The pressure is sought at which WMoTe4 (P-6m2) has a lattice parameter a of 3.4856 Å (tolerance 0.0030 Å). Runs are done with rev-vdW-DF2 in Quantum ESPRESSO 7.5. Runs can only be made at the following settings: 0, 1, 2, 3 and 4 GPa.

At 2 GPa, the first calculation yields 3.5164 Å. The result so far is too high, and pressure usually shortens the lattice parameters. On that basis the search continues with 4 GPa, which returns 3.4874 Å. This is within tolerance of the target, and the search ends.